A search among crystals of space group I4mm that contain oxygen for a given shear modulus: progress report

This search covers 8 crystals of space group I4mm that contain oxygen. The aim is a shear modulus of 34.39 GPa, with a tolerance of 2.00 GPa, and the shear modulus is computed with MACE-MPA-0 in MACE for one candidate at a time.

For each candidate, the formation energy is known from previous calculations, as listed below.

\begin{tabular}{lr}
\hline
candidate & formation energy (eV/atom) \\
\hline
ZrNbPb2O6 & -2.3364 \\
Ba4BiPO & -1.4588 \\
BaSrNbO4 & -2.8496 \\
Mg2ZnHgO4 & -1.7507 \\
Rb6PbO5 & -1.1694 \\
CaLaAlO4 & -3.3463 \\
Sr3HfRuO7 & -2.7464 \\
Ba3HfSnO7 & -2.9030 \\
\hline
\end{tabular}

We let earlier results guide the search. For crystals of space group I4mm that contain oxygen, those with a higher formation energy have mostly shown a lower shear modulus.

1. The first candidate is ZrNbPb2O6, and its shear modulus comes out as 27.89 GPa.
2. That is too low, so the next candidate should have a lower formation energy. We chose BaSrNbO4, whose formation energy is -2.8496 eV/atom, and it gives 30.92 GPa.
3. The result is below the target, which points to a crystal with a lower formation energy. Next is Ba3HfSnO7 (-2.9030 eV/atom), giving 63.92 GPa.

After three runs, we stop here without a suitable crystal. To meet the target of 34.39 GPa, the formation energy should lie between -2.9030 eV/atom and -2.8496 eV/atom, as both our results and the search rule indicate. No remaining candidate has formation energy in that interval. The closest we came was BaSrNbO4, with 30.92 GPa.